Which biaxial strain in the (0001) plane brings the mean nearest-neighbour distance of AlGaSbP (R3m) to 2.4526 Å, within 0.0009 Å? MACE-MPA-0 calculations in MACE 0.3.16 are made at several settings to find out. The available settings are limited to -2.25, -1.5, -0.75 and 0 %.

The first run, at −2.25 %, gives 2.4416 Å.

So far the value was too low. The next setting, −1.5 %, lies on the side indicated by the fact that stretching a crystal usually moves its atoms apart. Its result was 2.4472 Å.

A linear estimate points to roughly −0.78 %, so the next run is at the nearest setting, −0.75 %. It gives 2.4530 Å.

This meets the target of 2.4526 Å within the tolerance, and the search stops after three runs.

All runs are listed below in the order in which they were carried out.

| strain (%) | mean nearest-neighbour distance (Å) |
|---|---|
| −2.25 | 2.4416 |
| −1.5 | 2.4472 |
| −0.75 | 2.4530 |